Among 12 crystals that contain zinc, we looked for a band gap of 0.940 eV to within 0.060 eV, calculating one candidate at a time with LDA in CP2K 2026.2. All calculations started from structures that had been relaxed with r2SCAN. For each candidate, the mean atomic mass was known beforehand:

| candidate | structure | mean atomic mass (u) |
|---|---|---|
| TiZnCu2Se2S2 | Fmm2 | 57.80 |
| Zn3As2 | Pn-3m | 69.20 |
| ZnO | wurtzite | 40.69 |
| ZnIn2SnO6 | P-6m2 | 50.97 |
| MgZn3Cd2O6 | Cm | 45.10 |
| ZnAsS | Pnma | 57.45 |
| Mg2Zn5O7 | R3m | 34.82 |
| MgZnO2 | P-3m1 | 30.42 |
| ZnMoN2 | P-6m2 | 47.34 |
| Mg3Zn2CdO6 | Cm | 34.34 |
| Cu2ZnSnSe4 | I-42m | 78.38 |
| MgZn7O8 | Cm | 38.12 |

The choice followed earlier results for crystals that contain zinc, in which a higher mean atomic mass was mostly accompanied by a smaller band gap. For Cu2ZnSnSe4, the first candidate, the result was 0.000 eV. The result fell short of the target, so we went to ZnAsS, whose mean atomic mass of 57.45 u is lower. It gave 0.000 eV. The value was below the target. We moved to a lower mean atomic mass and took Mg2Zn5O7 (34.82 u), which gave 0.914 eV. That matched the target of 0.940 eV, and no further crystals were checked.